We looked for a crystal with a volume per atom of 6.8 Å³, within 0.3 Å³, among 12 crystals that contain silicon. Each candidate was calculated in turn with PET-OMAD-S+D3(BJ) in UPET 0.3.1. For every candidate, the mean atomic mass had been known beforehand. The values are given below.

```
candidate	structure	mean atomic mass (u)
ZrSiC2	P6_3mc	36
Si7SnC8	Pm	26
Zn2SiGeP4	I-4	44
Ge2SiN4	P2_1/m	33
HfSi2C3	P6_3mc	45
SiC7	P-43m	14
SiC	P3m1	20
HfSiSe	P4/nmm	95
Si7SnC8	R3m	26
Mg2ZnSi3N6	Cm	24
Si5PbC6	Cm	35
HfTiSi2O8	Pmmm	34
```

Previous results had indicated that, among crystals that contain silicon, a higher mean atomic mass usually meant a larger volume per atom, and candidates were chosen with this in view.

The first crystal calculated was SiC. Its volume per atom came out at 10.2 Å³.

This was too high, so a crystal with a lower mean atomic mass was taken next: SiC7, whose mean atomic mass was 14 u. It gave 6.7 Å³.

This crystal matched the target, and the search was complete after two runs.